Using PBE in Quantum ESPRESSO 7.5, we calculated the electron affinity for one candidate at a time in order to find which of 14 films that contain fluorine reaches 4.46 eV within 0.10 eV.

Values of band gap for each candidate, taken from earlier calculations, are listed below.

```
candidate,crystal structure,film,band gap (eV)
LiHF2(11-20),R-3m,4.6 Å,7.1
Cs2GeF6(110),Fm-3m,13.0 Å,5.8
Ge4F(0001),–,"13 Å, H-capped, F at the surface",0.0
AlFeF5(100),Immm,7.2 Å,0.2
CaHF(110),half-Heusler,7.7 Å,3.9
LiAgF2(110),I-42d,3.7 Å,2.9
PbF2(001),Pnma,7.8 Å,4.4
ZnF2(001),rutile,6.3 Å,3.9
YAgF4(11-20),R-3m,6.0 Å,2.6
KCaCO3F(11-20),P-6m2,12.9 Å,4.0
Li2HfF6(11-20),P-31m,7.5 Å,4.5
Cd2SnF6(100),I4/mmm,5.9 Å,1.7
Mg2Zn2HF7(100),–,"13 Å, H at the surface",2.3
Cs4RbF5(010),C2/m,8.5 Å,4.3
```

Among films that contain fluorine, earlier results show that a larger band gap generally goes with a smaller electron affinity. This trend guided the choice of candidates.

We began with Mg2Zn2HF7(100), for which the electron affinity was calculated to be 3.93 eV. With the result below the target, the search moved to Cd2SnF6(100), whose band gap is smaller at 1.7 eV, and obtained 4.12 eV. A linear estimate based on the two latest results puts the target near a band gap of 0.6 eV. The nearest remaining candidate is AlFeF5(100), with 0.2 eV, which yielded 4.51 eV. This crystal thus satisfies the target of 4.46 eV and concludes the search.